### Search among films that contain tin for a target surface energy

To find which of 13 films that contain tin reaches a surface energy of 0.62 J/m² within 0.04 J/m², we ran MACE-MPA-0 calculations in MACE, one candidate at a time.

Values of mean nearest-neighbour distance for all candidates were available from earlier calculations:

| candidate | crystal structure | film | mean nearest-neighbour distance (Å) |
|---|---|---|---|
| NiCuAgSn(010) | P2_1/m | 8.6 Å | 2.6240 |
| Cu2PdSn(010) | P2_1/m | 8.8 Å | 2.6415 |
| SnSb(100) | I-4m2 | 8.9 Å | 3.0023 |
| HfSnO4(001) | P2/c | 5.3 Å | 2.0563 |
| MgSnAs2(11-20) | R3m | 8.6 Å | 2.6097 |
| TaSnS2(11-20) | P6_3/mmc | 8.2 Å | 2.5159 |
| VCo2Sn(110) | Heusler | 4.2 Å | 2.3887 |
| Ba2SnO4(001) | I4/mmm | 13.3 Å | 2.2864 |
| SnPbTeSe(100) | P4/nmm | 4.4 Å | 2.9146 |
| ZnSnSb2(11-20) | R3m | 8.9 Å | 2.7174 |
| IrSnO4(110) | I4_1md | 9.3 Å | 1.9932 |
| AuPdSn2(11-20) | P-3m1 | 4.2 Å | 2.7046 |
| CuSn(11-20) | NiAs type | 6.2 Å | 2.6244 |

We used a trend from earlier results for films that contain tin: those with a larger mean nearest-neighbour distance mostly have a lower surface energy.

For SnSb(100), the first candidate, the result was 0.31 J/m². Too low. The next candidate, ZnSnSb2(11-20), had a smaller mean nearest-neighbour distance of 2.7174 Å and came out at 0.34 J/m². Since the result was too low, we chose TaSnS2(11-20), with a smaller mean nearest-neighbour distance (2.5159 Å). Its result was 1.00 J/m². Joining the last two results by a straight line gave a mean nearest-neighbour distance of about 2.6319 Å. We took CuSn(11-20), the nearest remaining candidate at 2.6244 Å, and got 0.68 J/m². The last two results, on a straight line, pointed to a mean nearest-neighbour distance of about 2.6447 Å. Among those left, Cu2PdSn(010) (2.6415 Å) was nearest. Its result was 0.83 J/m². Cu2PdSn(010) did not follow the rule of thumb: its result lay further from the target. The mean nearest-neighbour distance was not all that mattered, so we kept going. Since the result was too high, we chose AuPdSn2(11-20), with a larger mean nearest-neighbour distance (2.7046 Å). Its result was 0.62 J/m². So this was the crystal in question, found after six runs.